Finding the biaxial strain in the (0001) plane that gives TiAlBi2O6 (R-3) a target density of states near the Fermi level

Which biaxial strain in the (0001) plane brings the density of states near the Fermi level of TiAlBi2O6 (R-3) to 0.305 states/eV per atom, give or take 0.006 states/eV per atom? The answer comes from r2SCAN calculations in the unnamed code. These calculations start from structures that had already been relaxed with PBEsol. At present, the runs are limited to -1.2, 0, +1.2 and +2.4 %.

The search opens with a run at +1.2 %, which gives 0.269 states/eV per atom. At this point the value is too low. To find out which way to go, a run at +2.4 % is added, and it gives 0.240 states/eV per atom. Following a straight line through the last two points, the target should be reached near -0.3 %. At 0 %, the closest available setting, the result is 0.308 states/eV per atom. The run at 0 % meets the target with 0.308 states/eV per atom. In total, three runs were needed.